Searching crystals that contain bromine for a crystal with the minimum direct gap I need

The aim is to find, among 11 crystals that contain bromine, a crystal whose minimum direct gap is 4.225 eV to within 0.200 eV. Each candidate is calculated in turn with PBE+D3 using SIESTA. Each candidate comes with a known mean atomic mass, listed here.

| candidate | mean atomic mass (u) |
|---|---|
| As2IBrO2 (P4mm) | 65 |
| Na6CdBr8 (Fm-3m) | 59 |
| BaBrF (P4/nmm) | 79 |
| KBr (rock salt) | 60 |
| RbBr (rock salt) | 83 |
| BiSBr (Pnma) | 107 |
| Ag2BrCl (P4/nmm) | 83 |
| NaBr (rock salt) | 51 |
| K2SnPbBr6 (P4/mmm) | 88 |
| BaCaBr2F2 (R3m) | 63 |
| Cs2CdSnBr5Cl (Amm2) | 93 |

For crystals that contain bromine, earlier results show that the minimum direct gap is mostly smaller where the mean atomic mass is higher, so the search follows that trend.

First up is BaBrF, with a result of 5.210 eV.

As the result lies above the target, the search continues with K2SnPbBr6, where the mean atomic mass is higher at 88 u, and obtains 0.876 eV.

Being too low, this calls for a candidate with a mean atomic mass that is lower. RbBr, at 83 u, gives 4.288 eV.

This crystal fits the requirement, so no further candidates need to be checked.